Finding a wanted formation energy among crystals that contain magnesium

Among 12 crystals that contain magnesium, we look for a formation energy of -3.1928 eV/atom, with a tolerance of 0.0900 eV/atom. The formation energy is calculated with r2SCAN in VASP, one crystal after another. For each candidate the volume per atom is already known from earlier calculations:

| candidate | structure | volume per atom (Å³) |
|---|---|---|
| MgZn3Si2Ge2N8 | P1 | 10.897 |
| MgZn2S3 | P-3m1 | 16.677 |
| Mg4ZnSnO6 | P-3m1 | 10.318 |
| MgZn4Hg3S8 | R3m | 22.224 |
| MgInAg2 | Heusler | 18.725 |
| MgSb2O6 | P-42_1m | 11.512 |
| MgTiO3 | Pnma | 9.839 |
| MgCdSe2 | R-3m | 21.792 |
| MgHgTe2 | P3m1 | 34.669 |
| Mg3Si2GeP6 | P31m | 21.650 |
| Mg2Ni | P6_222 | 16.657 |
| Na2Mg3P2S | P4/mmm | 18.883 |

In earlier results for crystals that contain magnesium, a larger volume per atom usually came with a higher formation energy. The search makes use of this.

The first candidate is Mg4ZnSnO6, and its formation energy comes out as -2.3470 eV/atom. We need a lower value, so we choose MgTiO3 with its smaller volume per atom of 9.839 Å³. It gives -3.2120 eV/atom. With -3.2120 eV/atom, MgTiO3 meets the target of -3.1928 eV/atom, after two runs.